Goal: find the biaxial strain in the (001) plane at which the minimum direct gap of Ti2BrN2Cl (Pmm2) reaches 0.52 eV, within 0.01 eV. Calculations with PBE+D3(BJ) in VASP are used to answer this. We can run at -1.5, -0.75, 0, +0.75 and +1.5 %, with nothing in between.

Starting point 0 % yields 0.58 eV. The value lies above the target. Since one run cannot tell which direction helps, a second is made at +0.75 %, with 0.55 eV. Drawing a straight line through the two latest results puts the target at about +1.50 %, so +1.5 % is used as the nearest available setting. Result: 0.53 eV. That is within tolerance, so the search stops here.